The task is to identify which of 10 crystals of space group P3m1 has a density within 0.2 g/cm³ of 4.7 g/cm³, calculating the density with PET-OMat-S in UPET for one candidate at a time. The mean atomic mass of each candidate is known in advance:

```
candidate     mean atomic mass (u)
Zn2Be2Te2SeS                    64
B3BiSbAs                        73
CdHgSeS                        106
SiGePb2C4                       70
Al3Ga3PN5                       33
In2SbP                          96
YZrCu2Ru2                       85
TaVC                            81
Mg2Cd2TeS3                      62
AlInAs2                         73
```

Earlier results show a trend for crystals of space group P3m1. Those whose mean atomic mass is higher mostly have a higher density, and this guides the selection. We start with YZrCu2Ru2: 8.4 g/cm³. To bring the value down, Mg2Cd2TeS3 is chosen for its lower mean atomic mass of 62 u. It yields 3.8 g/cm³. Joining the last two results by a straight line gives a mean atomic mass of roughly 66 u. Among those left, Zn2Be2Te2SeS is nearest at 64 u. It yields 4.7 g/cm³. This is the crystal the search was looking for.